Looking for a maximum zone-centre phonon frequency without LO shift of 402.83 cm⁻¹ within 7.00 cm⁻¹ among 10 crystals of space group P4/mmm that contain germanium, calculating one candidate at a time with PET-OMAD-S in UPET 0.3.1. For a start, here is the bulk modulus of each candidate from earlier calculations.

| candidate | bulk modulus (GPa) |
|---|---|
| ZrMoSiGe | 153 |
| Y2InPdGe4 | 84 |
| ZrHfGe2 | 116 |
| Ge2Sn2TeSe3 | 47 |
| Ba3GeSe4 | 42 |
| VWSi2Ge2 | 180 |
| Ge5As3 | 78 |
| ZrTiGe2 | 114 |
| MgGeTeSe | 58 |
| Ge2SeS | 65 |

Among crystals of space group P4/mmm that contain germanium, a higher bulk modulus mostly goes with a higher maximum zone-centre phonon frequency without LO shift in earlier results. We use that to guide the choice. Run 1 is Ge5As3, and the maximum zone-centre phonon frequency without LO shift comes out as 172.70 cm⁻¹. Too low, so we chose VWSi2Ge2, with a higher bulk modulus of 180 GPa. It gives 403.15 cm⁻¹. This one fits 402.83 cm⁻¹ within the tolerance, so the search ends here after two runs.